## Tuning the mean nearest-neighbour distance of Ca2WN2 (C2/m) by biaxial strain in the (100) plane

We searched for the biaxial strain in the (100) plane that brings the mean nearest-neighbour distance of Ca2WN2 (C2/m) to 2.124 Å within 0.001 Å, calculating each setting with PBE in SIESTA. The available runs are restricted to -1.5, 0, +1.5 and +3 %, and intermediate settings were not computed.

The search began at +1.5 %, where the value is 2.134 Å. Given that stretching a crystal usually moves its atoms apart, a value that is too high points toward 0 %, and the run there gave 2.129 Å. A linear estimate from the last two runs points to about -1.5 %. We used -1.5 %, as near to this as possible, and found 2.124 Å. The target, 2.124 Å, is thus reached within the tolerance after three runs, and the search ends.